# Data on K2ZrWO6 (P4/mmm): mean nearest-neighbour distance versus pressure

At which pressure does the mean nearest-neighbour distance of K2ZrWO6 (P4/mmm) come to 2.1055 Å, within 0.0020 Å? The question was answered with PBEsol calculations carried out in VASP 6.6.1. Runs are available at 0, 3, 6, 9 and 12 GPa and at no other settings, which means the setting in question can only be one of these.

The first run, at 0 GPa, gives 2.1303 Å.

It is known that pressure usually brings the atoms closer together. With the current value too high, this pointed the search toward 6 GPa, and the run there gave 2.1102 Å.

The result moved toward the target without reaching it, so the search goes on to 9 GPa, where the value is 2.1012 Å.

No available setting met the tolerance. The target 2.1055 Å lies between the results for 6 GPa and 9 GPa, which are neighbours among the settings, but neither came close enough. The nearer of the two is 9 GPa, at 2.1012 Å, and a straight line between the two results reaches the target at about 7.6 GPa.

The table below lists every run described above, in the order in which it was carried out.

```
pressure (GPa)  mean nearest-neighbour distance (Å)
0                                            2.1303
6                                            2.1102
9                                            2.1012
```